At which pressure does the lattice parameter c of Co3NiSi8 (Cmmm) come to 3.695 Å, within 0.005 Å? The question is addressed by calculations with PBE, carried out in VASP. Runs can be carried out at 0, 4, 8 and 16 GPa, and at no other settings.

The first run, at 0 GPa, gives 3.790 Å.
Given that pressure usually shortens the lattice parameters, and that the present value is too high, the setting 8 GPa follows. Its result is 3.737 Å.
A linear estimate based on the last two results gives about 14.3 GPa. At 16 GPa, the nearest available setting, the value is 3.694 Å.
That value is acceptable, and the search is complete.

A complete record of the runs, in the order they were made, is given below.

\begin{tabular}{lr}
\hline
pressure (GPa) & c (Å) \\
\hline
0 & 3.790 \\
8 & 3.737 \\
16 & 3.694 \\
\hline
\end{tabular}